Among 10 crystals that contain rhodium, we look for a density of 9.37 g/cm³, allowing a tolerance of 0.20 g/cm³. The density is computed with LDA in Quantum ESPRESSO, one candidate at a time.

Each candidate's mean atomic mass is available beforehand and is shown below.

| candidate | structure | mean atomic mass (u) |
|---|---|---|
| TaCuRh3W | R3m | 122.84 |
| Ag4HgRh2Si | R3m | 108.25 |
| MgRh2O4 | spinel | 42.02 |
| PtRhSi | half-Heusler | 108.69 |
| TiInRh2 | Heusler | 92.13 |
| Sc4Ag3Rh | Im-3m | 75.79 |
| YRh | CsCl type | 95.91 |
| Al3PtRhRu | P4mm | 80.00 |
| BaRh2 | cubic Laves | 114.38 |
| Ni2CuRh | Cmmm | 70.96 |

For crystals that contain rhodium, earlier results indicate that the density is mostly higher when the mean atomic mass is higher. The search makes use of this.

The first candidate is MgRh2O4, with a density of 6.46 g/cm³.

The result lies below the target. Moving to a higher mean atomic mass, we calculate Sc4Ag3Rh (mean atomic mass 75.79 u) and find 7.08 g/cm³.

The value falls short of the target, so we turn to a higher mean atomic mass and calculate Ag4HgRh2Si (108.25 u), which yields 11.77 g/cm³.

The last two results define a straight line that reaches the target at a mean atomic mass of about 91.64 u. The nearest candidate still available is TiInRh2, with 92.13 u, and its result is 10.29 g/cm³.

From the last two results, a linear estimate suggests a mean atomic mass of about 82.11 u. We therefore calculate Al3PtRhRu, whose mean atomic mass of 80.00 u is the closest left, and obtain 10.08 g/cm³.

For the wanted crystal, the guiding rule and the computed results point to a mean atomic mass in the range from 75.79 u to 80.00 u. None of the candidates not yet tried lies within that range, and so the search stops after the five runs. The nearest value we obtained was 10.08 g/cm³, for Al3PtRhRu.